Which of 13 crystals that contain arsenic has a Debye temperature of 260.5 K, within 5.0 K? I calculate the Debye temperature candidate by candidate with PET-OMAD-S in UPET.

The table lists the known mean atomic mass of each candidate.

```
candidate	structure	mean atomic mass (u)
Ga7Sb4As3	R3m	85.70
Ga2InBAs4	Pm	70.60
Al2AsP	F-43m	39.96
AlGa2InSb3As	Cm	90.18
Al4As2PN	R3m	37.84
Al2In2SbAs3	R3m	78.77
YCuAs2	P4/nmm	75.57
Al6Sb3AsP2	Cm	55.34
GaInAsP3	P3m1	58.73
Al2Ga4As3P3	C2	54.21
ZnSiSbAs	I2_12_12_1	72.54
SiAs2	Pa-3	59.31
AlGa2SbAs2	I-4m2	73.01
```

I guide the choice by a trend seen in earlier results for crystals that contain arsenic: those with a higher mean atomic mass mostly have a lower Debye temperature.

Run 1: AlGa2InSb3As, with a Debye temperature of 239.5 K.

The value is below the target. I move to Ga7Sb4As3, whose mean atomic mass is lower (85.70 u), and obtain 263.9 K.

This crystal is the one I was looking for, so the search ends here.